### Finding the biaxial strain in the (0001) plane that gives BiOF (R-3m) the wanted density

Here we search for the biaxial strain in the (0001) plane that gives BiOF (R-3m) a density of 8.94 g/cm³, within 0.01 g/cm³. Each run is a calculation with PBEsol in SIESTA. For this question, the runs are limited to -3.6, -2.4, -1.2 and 0 %. Other settings cannot be computed here.

At 0 %, the first calculation gives 8.75 g/cm³. Our result is too low, so we need to move the setting. We know that stretching a crystal usually lowers its density. That points us to -2.4 %, which gives 8.94 g/cm³. We have hit the target of 8.94 g/cm³ closely enough, so no more runs are needed. In total the search took two runs.